**Finding a crystal with a given maximum zone-centre phonon frequency without LO shift among crystals that contain tin**

We have 13 crystals that contain tin and want the one with a maximum zone-centre phonon frequency without LO shift of 195.3 cm⁻¹, allowing 20.0 cm⁻¹. The maximum zone-centre phonon frequency without LO shift is calculated with LDA in SIESTA 5.4.2 for one candidate at a time. The table below lists the mean nearest-neighbour distance for each candidate, taken from earlier calculations.

```
candidate   structure  mean nearest-neighbour distance (Å)
HfSnSe3S         P3m1                                2.636
LiAlPtSn        F-43m                                2.739
Ge3Sn            Cmcm                                2.495
SnPb4Te3S2       C2/m                                2.977
Sn4Se5S3         P3m1                                2.756
SnSe2       CdI2 type                                2.732
TiSnS4          P-3m1                                2.483
Mg4SiSnO8       F-43m                                1.868
NaSnAs         P6_3mc                                2.789
SiSnN2          P-6m2                                1.961
LiCdPtSn        F-43m                                2.796
ZnCdSn2O4      P4/mmm                                2.364
Sn3Se5S          P31m                                2.673
```

We pick candidates with one trend in mind. In earlier results for crystals that contain tin, a larger mean nearest-neighbour distance mostly came with a lower maximum zone-centre phonon frequency without LO shift.

For ZnCdSn2O4, our first candidate, the calculation gives 289.8 cm⁻¹.

Since we are above the target, we move to a larger mean nearest-neighbour distance and try Ge3Sn, with a mean nearest-neighbour distance of 2.495 Å. This gives 270.4 cm⁻¹.

The value is too high, so we choose HfSnSe3S, which has a larger mean nearest-neighbour distance of 2.636 Å. The calculation gives 328.5 cm⁻¹.

HfSnSe3S does not follow the rule of thumb and moves us away from the target. The mean nearest-neighbour distance is only a rough guide, so we carry on. We need a lower result, which points to a larger mean nearest-neighbour distance. LiCdPtSn, with 2.796 Å, gives 320.1 cm⁻¹.

The result is above the target. We therefore pick a crystal with a larger mean nearest-neighbour distance, SnPb4Te3S2 (2.977 Å), and get 190.8 cm⁻¹.

That meets the target of 195.3 cm⁻¹ within the tolerance, so this is the crystal we wanted.